# A wanted volume per atom for Ba2ZnN2 (I4/mmm) by adjusting the biaxial strain in the (100) plane

The question is which biaxial strain in the (100) plane gives Ba2ZnN2 (I4/mmm) a volume per atom of 22.668 Å³, with a tolerance of 0.040 Å³. MACE-MPA-0 calculations in MACE 0.3.16 settle it. Only the settings -3, -2, -1 and 0 % are available for calculation, and no values in between can be run.

The search begins at 0 %, with a result of 22.925 Å³.

It is known that stretching a crystal usually gives it more volume. Because the current value is too high, the next run used −1 % and obtained 22.645 Å³.

That result is within the tolerance, and the search stops after two runs.